The task: find one of 9 crystals that contain mercury whose mean nearest-neighbour distance is 2.2364 Å, within 0.0200 Å. We calculate candidates one by one with PBEsol in SIESTA. Each candidate comes with a known mean atomic mass, listed below.

| candidate | mean atomic mass (u) |
|---|---|
| RbHgH3 (cubic perovskite) | 57.82 |
| Ba4HgSnS6 (P-3m1) | 88.42 |
| ZnCdHg2S4 (P3m1) | 88.40 |
| Hg3Te2Se (P3m1) | 155.99 |
| AlInHgTe4 (I-4) | 121.83 |
| Mg2ZnHgSe2S2 (Amm2) | 67.08 |
| Cd2HgCl6 (Immm) | 70.90 |
| K2HgO2 (I4/mmm) | 62.16 |
| MgHg3O4 (P-4m2) | 86.26 |

Earlier results for crystals that contain mercury show that those with a higher mean atomic mass mostly have a larger mean nearest-neighbour distance. We use this to guide the choice.

1. First we calculate Cd2HgCl6. We get 2.5692 Å.
2. Too high. RbHgH3 has a lower mean atomic mass, 57.82 u. Its result is 2.2257 Å.

This is the crystal we are looking for, so the search ends.